The target is a density of 6.685 g/cm³ ± 0.009 g/cm³ for ZnHgSe2 (R3m). The biaxial strain in the (11-20) plane is varied, and each setting is evaluated with PET-MAD-S 1.6 in UPET. Of all conceivable settings, runs are possible only at 0, +0.8, +1.6 and +2.4 %.

The first run, at 0 %, gave 6.748 g/cm³.

Because stretching a crystal usually lowers its density, a result that is too high indicates on which side the next setting lies. +0.8 % was therefore run, giving 6.686 g/cm³.

With this result inside the tolerance, the search was concluded after two runs.